The question is which of 14 crystals of space group Cmmm comes within 3 GPa of a shear modulus of 72 GPa. Calculations with SevenNet-l3i5 in SevenNet check one candidate at a time.

From earlier calculations, the candidates have the following mean nearest-neighbour distances:

```
candidate      mean nearest-neighbour distance (Å)
La4BiSb                                       3.32
Ba3Ru2SnO9                                    2.21
ScNbO4                                        2.02
TaNb3O8                                       2.02
NbV3O8                                        1.96
Ta3VC4                                        2.19
TaIrO4                                        2.01
IrSnO4                                        2.02
In4SbAs3                                      2.88
AlRe2B2                                       2.14
Al8CoCuRh2Ru4                                 2.57
ZrGeO4                                        1.96
HfTa3O8                                       2.17
TiMo                                          2.73
```

In crystals of space group Cmmm, a larger mean nearest-neighbour distance usually comes with a lower shear modulus, according to earlier results. The search relies on this.

The candidate In4SbAs3 goes first and gives 17 GPa.

Since the value is too low, we choose Ba3Ru2SnO9, whose mean nearest-neighbour distance is smaller at 2.21 Å. Its result is 74 GPa.

This is the crystal sought. The search takes two runs in all.